To find a crystal with a formation energy of -0.697 eV/atom (within 0.080 eV/atom) among 10 crystals of space group Fmm2, I ran r2SCAN+rVV10 calculations in the unnamed plane-wave code, one candidate after another. For each candidate, the volume per atom is known from earlier work, and I've listed it below.

| candidate | volume per atom (Å³) |
|---|---|
| InB2Sb3 | 25.784 |
| GaB2N3 | 10.229 |
| MnCrAl2Cl4O4 | 15.331 |
| BP | 16.746 |
| AlB2N3 | 10.035 |
| Zr2TiSnN4Cl4 | 18.881 |
| InB2N3 | 10.816 |
| InB2As3 | 21.436 |
| AlGa2N3 | 12.400 |
| InB2P3 | 19.208 |

Among crystals of space group Fmm2, a larger volume per atom usually goes with a higher formation energy, at least in earlier results. That steered which candidates I picked.

The first candidate was BP, with a formation energy of -0.063 eV/atom. That is too high, so the next candidate had a smaller volume per atom: AlGa2N3, at 12.400 Å³. It gave -0.580 eV/atom. A linear estimate based on the last two runs points to a volume per atom of about 11.416 Å³, so I took InB2N3, whose volume per atom of 10.816 Å³ is the nearest remaining. It gave -0.679 eV/atom. So the answer is InB2N3, at -0.679 eV/atom, found in three runs.